# Locating a target volume per atom among crystals of space group R-3m

This search covers 11 crystals of space group R-3m, and the aim is a volume per atom of 23.69 Å³ within 0.60 Å³. Candidates are calculated one by one with PBE+D3(BJ) in VASP. For every candidate, the known mean atomic mass is given in the following table.

| candidate | mean atomic mass (u) |
|---|---|
| TaSe2 | 113 |
| Sc2Se3 | 65 |
| Cd2I3Cl | 107 |
| AgAsBr4 | 84 |
| CuCl2 | 45 |
| GeBi2I2 | 149 |
| Zn2N | 48 |
| NiI2 | 104 |
| As | 75 |
| As3P | 64 |
| PbBi6S10 | 105 |

The choice draws on earlier results for crystals of space group R-3m: those with a higher mean atomic mass mostly show a larger volume per atom.

The first candidate is NiI2, with a volume per atom of 28.37 Å³. Too high. Next comes AgAsBr4, whose mean atomic mass is lower, at 84 u, and its result is 25.82 Å³. The last two results, joined by a straight line, point to a mean atomic mass near 67 u. Next is Sc2Se3, whose mean atomic mass of 65 u is closest, and it gives 23.28 Å³. Its value matches the target of 23.69 Å³ within the tolerance, so the search ends here.